We want the biaxial strain in the (11-20) plane at which the minimum direct gap of Mg2Zn3CdO6 (P3m1) comes to 1.99 eV, give or take 0.02 eV, and we are finding it with r2SCAN+D4 in the unnamed plane-wave code. Before these calculations, we relaxed all structures with PBEsol. Only -2.4, -1.2, 0, +1.2 and +2.4 % are open to us as settings for the runs.

The first run, at +2.4 %, gives 1.66 eV.
A value that is too low from the very end of the range narrows things down to one side. Our next run therefore used +1.2 %, and it returned 1.80 eV.
From the last two points, a straight line hits the target at roughly −0.4 %. The closest setting on offer is 0 %, with a result of 1.94 eV.
We are heading the right way and need to go further, so the next run is at −1.2 %. It comes out at 1.98 eV.
We are now within the tolerance of the target, so no further runs are needed. In total the search took four runs.